Which of these 12 crystals of space group P3m1 has a transverse speed of sound of 2.161 km/s, give or take 0.040 km/s? We work through them one by one with Stillinger-Weber runs in LAMMPS 22 Jul 2025.

Each candidate's volume per atom is known from previous calculations and listed below.

\begin{tabular}{lr}
\hline
candidate & volume per atom (Å³) \\
\hline
Zn6TeS5 & 21.490 \\
ZnCd2Se3 & 25.895 \\
Cd8Te4SeS3 & 29.529 \\
Cd3SeS2 & 25.757 \\
Cd5HgSe4S2 & 26.777 \\
ZnCd2S3 & 22.990 \\
ZnCd2Te3 & 31.946 \\
Cd3HgTe2Se2 & 30.698 \\
Cd3HgSeS3 & 25.592 \\
Cd2SeS & 26.230 \\
Zn2CdHgS4 & 22.237 \\
Cd4Hg2Te3Se3 & 30.727 \\
\hline
\end{tabular}

Earlier work on crystals of space group P3m1 suggests a rule of thumb: where the volume per atom is larger, the transverse speed of sound is mostly lower. We follow it here. The first run is Cd4Hg2Te3Se3, giving 1.794 km/s. Too low, so we chose Cd2SeS, with a smaller volume per atom of 26.230 Å³. It gives 2.601 km/s. Drawing a straight line through the two latest points suggests a volume per atom near 28.682 Å³. So next is Cd8Te4SeS3 (29.529 Å³): 2.148 km/s. That settles it: this is the crystal we were looking for.